Calculations with PBEsol in the unnamed code are used to track down the biaxial strain in the (010) plane at which the volume per atom of Cu2SiS3 (Cmc2_1) comes to 17.492 Å³, allowing a margin of 0.020 Å³. Runs are available at 0, +0.75, +1.5 and +2.25 % and at no other settings.

A first calculation at +0.75 % yields 17.203 Å³.

It is known that stretching a crystal usually gives it more volume. Since the value found so far is too low, the search shifts accordingly to +2.25 %, where the result is 17.504 Å³.

With that, the target of 17.492 Å³ is met within the tolerance, and two runs turned out to be enough.